The task is to find the share of Ti replaced by C that brings the formation energy of TiO2 (P6_222) to -2.9736 eV/atom within 0.1000 eV/atom. To this end, calculations were performed with PBE in VASP. Only the settings 0, 33.3, 66.7 and 100 % are open to calculation in the present work.

The initial run was made at 66.7 % and produced -1.5307 eV/atom. This value is too high, and a single run does not show in which direction to proceed. A second run was therefore made at 100 %, giving -0.6105 eV/atom.

A straight line through the last two runs reaches the target at about 14 %. The nearest available setting is 0 %, which gave -3.0345 eV/atom. This value agrees with the target of -2.9736 eV/atom within the tolerance, and the search ends here.